# A search among crystals that contain indium for a given bulk modulus

We searched among 13 crystals that contain indium for one with a bulk modulus of 84.7 GPa, within 4.0 GPa, calculating the bulk modulus with MACE-MPA-0 in MACE 0.3.16 for one candidate at a time.

The following table gives, for each candidate, the formation energy known from earlier calculations.

```
candidate,formation energy (eV/atom)
In4Ag3 (I4/mmm),0.0066
Zn4AlInO7 (P6_3/mmc),-1.9002
In2TeS (R-3m),-0.3303
In8As4P3N (R3m),-0.1376
Al2InAs3 (Cm),-0.3915
Al3Ga2InSb6 (Pm),-0.1533
InBSbAs (Pmm2),0.1975
Y2Sc4AlInN8 (P-1),-1.4336
AlGaIn2Se6 (R3),-0.5075
Zr2InBiTe2 (P-4m2),-0.5607
ScIn3Fe2S8 (R-3m),-0.6714
AlIn3SbAs3 (R3m),-0.2368
In5Sb2As3 (I-4m2),-0.1826
```

Since earlier results for crystals that contain indium show that a lower bulk modulus is mostly found where the formation energy is higher, the search was directed accordingly.

The first candidate, In8As4P3N, gives a bulk modulus of 60.1 GPa. This is below the target, so we turned to a crystal with a lower formation energy, namely AlGaIn2Se6 (-0.5075 eV/atom), which gives 61.1 GPa. As the value lies below the target, the search continued with Zr2InBiTe2, which has a lower formation energy of -0.5607 eV/atom and gives 83.8 GPa. With agreement within the tolerance, this crystal is the one sought, found after three runs.